Which of 8 crystals that contain indium had an effective electron mass of 0.240 mₑ, within 0.008 mₑ? The effective electron mass was calculated for one candidate at a time with MGGAC in VASP. The structures used here had first been relaxed with r2SCAN.

Below are the candidates together with their minimum direct gap, as found in earlier calculations.

```
candidate,minimum direct gap (eV)
In3AsP2 (Imm2),1.471
Al4InSb4P (I-4),2.201
CuInS2 (P-4m2),0.620
CaIn2O4 (spinel),2.928
Sc2AlInN4 (P3m1),2.336
Al2Ga2InN5 (Imm2),2.166
Y2AlInN4 (P3m1),1.734
Al5InP6 (P3m1),2.791
```

For crystals that contain indium, earlier results suggested that a larger minimum direct gap usually meant a larger effective electron mass, so the search followed that lead.

First came Al4InSb4P, and its effective electron mass turned out to be 0.328 mₑ. That was too high, so the next candidate had a smaller minimum direct gap: In3AsP2, with 1.471 eV. It gave 0.100 mₑ. A straight line through the last two results put the target at a minimum direct gap of about 1.919 eV. Of the remaining candidates, Y2AlInN4 came nearest, with 1.734 eV, and it gave 0.208 mₑ. That was too low, so the next candidate had a larger minimum direct gap: Al2Ga2InN5, with 2.166 eV. It gave 0.235 mₑ. With that result, the search had found its crystal after four runs.